Find the biaxial strain in the (001) plane that brings the strain normal to the plane of Ta2Cd2O7 (Fd-3m) to −2.47 % within 0.20 %. Calculations use PBEsol in VASP 6.6.1. Restrict the search to -3, -1.5, +1.5 and +3 %, since these are the only settings at which runs can be carried out.

A first calculation at +1.5 % yields −1.22 %. The value so far is too high. Since a crystal that is stretched in a plane usually gets thinner across it, the next setting to try is +3 %, which gives −2.42 %. The result agrees with the target of −2.47 % within the tolerance, so no further runs are needed.